The question is which of 12 crystals that contain oxygen has a band gap of 4.2 eV, within 0.1 eV. The band gap is calculated with r2SCAN+D4 in the unnamed code, one candidate at a time. Known values of mean atomic mass for the candidates are as follows.

| candidate | structure | mean atomic mass (u) |
|---|---|---|
| GaAsO4 | P3_121 | 34.77 |
| SnO | Pmn2_1 | 67.35 |
| Nb2O5 | C2/m | 37.97 |
| In2O3 | corundum | 55.53 |
| CeO2 | fluorite | 57.37 |
| TeO2 | Pbca | 53.20 |
| AgNO3 | R3m | 33.97 |
| CsNO3 | Pmmn | 38.98 |
| BiVO4 | I4_1/a | 53.99 |
| TeO2 | P2_12_12_1 | 53.20 |
| PbZrO3 | Pm-3m | 69.28 |
| SiO2 | C2/c | 20.03 |

Within crystals that contain oxygen, those with a higher mean atomic mass have mostly shown a smaller band gap in earlier results, and the selection follows this rule.

First, PbZrO3 is calculated, giving a band gap of 2.9 eV.

Since the result falls short of the target, the next choice is In2O3, whose mean atomic mass of 55.53 u is lower. It yields 1.8 eV.

In2O3 does not follow the rule of thumb, since its result lies further from the target. Factors besides the mean atomic mass play a part, and the search continues. The next candidate, GaAsO4, has a lower mean atomic mass of 34.77 u, chosen because the last result was too low. Its result is 4.2 eV.

The target of 4.2 eV is met by GaAsO4, at 4.2 eV, after three runs.